**The share of Cl replaced by H required for a given lattice parameter a of LiCl (rock salt)**

The aim is to establish the share of Cl replaced by H for which the lattice parameter a of LiCl (rock salt) lies within 0.05 Å of 3.96 Å. To this end, runs at several settings were made with PET-OMAD-S in UPET. Calculations can be performed only at the following settings: 0, 25, 50, 75 and 100 %.

The initial run is made at 0 %. It gives 5.06 Å.

A value that is too high at the extreme setting used first confines the search to one side. Accordingly, the next run is made at 25 % and gives 4.94 Å.

The last step went in the right direction but not far enough. The next run, at 50 %, gives 4.76 Å.

The direction was right, the distance too small. A run at 100 %, beyond the last setting, gives 3.97 Å.

The result is thus close enough to the target, and the search is complete after four runs.